Aim: find the pressure at which CsRbPtCl6 (F-43m) has a minimum optical phonon frequency of 75 cm⁻¹ (tolerance 1 cm⁻¹). Method: PBEsol, run in GPAW 26.7.0. The available settings are 0, 2, 4 and 8 GPa. No runs are possible between or beyond them.

Began at 0 GPa and got 50 cm⁻¹.

A value below the target at the end of the range leaves only one direction open. The run with 2 GPa comes next and gives 63 cm⁻¹.

Drawing a straight line through the last two points puts the target near 3.8 GPa. The closest setting on offer is 4 GPa. Result: 69 cm⁻¹.

Moving on in the same direction to 8 GPa, since the last step fell short, gives 75 cm⁻¹.

That meets the target of 75 cm⁻¹ within tolerance. No further runs needed.

The runs, tabulated in the order they were performed:

```
pressure (GPa)  min. optical phonon at Γ (cm⁻¹)
0                                            50
2                                            63
4                                            69
8                                            75
```